This memo describes a search for the biaxial strain in the (11-20) plane at which CoNiPd (P3m1) has a mean nearest-neighbour distance of 2.4687 Å, within 0.0030 Å. Each run is a calculation with SevenNet-0 in SevenNet 0.13.0. Only the settings -3, -2, -1 and 0 % can be used for the calculations.

The first run, at −3 %, gives 2.4462 Å. The value so far is too low. Since stretching a crystal usually moves its atoms apart, the next run moves to −2 %, which gives 2.4703 Å. With this result inside the tolerance, the search for 2.4687 Å is complete after two runs.